The search covers 11 crystals of space group P-6m2, looking for a volume per atom of 23.1 Å³ within 0.7 Å³, and each candidate is calculated individually with PBEsol in the unnamed code. Each candidate comes with a known mean atomic mass, listed here.

<table>
<tr><th>candidate</th><th>mean atomic mass (u)</th></tr>
<tr><td>Ba2Ag2BiP</td><td>121.73</td></tr>
<tr><td>Ta2P3</td><td>90.96</td></tr>
<tr><td>TaWMoN3</td><td>83.79</td></tr>
<tr><td>TiAlWC</td><td>67.67</td></tr>
<tr><td>HfNb2WN4</td><td>75.52</td></tr>
<tr><td>Pd2Ir2SiGe</td><td>116.33</td></tr>
<tr><td>ZrVC2</td><td>41.55</td></tr>
<tr><td>ScZn2Te3Cl</td><td>84.85</td></tr>
<tr><td>SrCdGe</td><td>90.89</td></tr>
<tr><td>Cu2SeS</td><td>59.53</td></tr>
<tr><td>Sc3AlN4</td><td>27.23</td></tr>
</table>

The choice of candidates is guided by earlier results for crystals of space group P-6m2, in which a higher mean atomic mass has mostly gone together with a larger volume per atom.

The first candidate is SrCdGe, and its volume per atom comes out at 27.0 Å³. That is too high, so the next candidate should have a mean atomic mass that is lower: HfNb2WN4, with 75.52 u. It gives 10.5 Å³. A linear estimate from the last two results points to a mean atomic mass of roughly 87.26 u. The nearest remaining crystal is ScZn2Te3Cl (84.85 u), and its result is 23.2 Å³. This is the one we were after, which ends the search after three runs.